Among 13 crystals that contain magnesium, one with a minimum direct gap of 0.9 eV, within 0.2 eV, is sought. The minimum direct gap is calculated for one candidate at a time at the WC level with SIESTA 5.4.2. For each candidate, the mean nearest-neighbour distance obtained in earlier calculations is summarised in the table below.

```
candidate   structure  mean nearest-neighbour distance (Å)
MgSnN2           R-3m                                 2.25
Mg3CdF8          C2/m                                 2.02
MgZnO2            R3m                                 1.98
MgZnO2          P-6m2                                 2.01
MgS3          P-42_1m                                 2.22
MgHgSe2          P3m1                                 2.62
Mg2HgTe2Se       P3m1                                 2.73
Mg3CdO4            Cm                                 2.01
MgCd3Te4         Amm2                                 2.81
MgH2             Pa-3                                 1.96
Mg3ZnO4          Pmmm                                 2.11
KMg2ScF8           Cm                                 2.02
Mg5Cd3S8          P-4                                 2.48
```

For crystals that contain magnesium, it is known from earlier results that the minimum direct gap is mostly smaller where the mean nearest-neighbour distance is larger. This relation is applied when candidates are chosen. Calculation of the first candidate, MgH2, gives 3.5 eV. The value exceeds the target, so a candidate with a larger mean nearest-neighbour distance is chosen. For Mg5Cd3S8 (2.48 Å), 2.4 eV is obtained. Since this result is too high, a crystal with a larger mean nearest-neighbour distance is selected next: MgCd3Te4, with 2.81 Å, which gives 1.0 eV. The target of 0.9 eV is thus met by this crystal, and no further candidates were examined.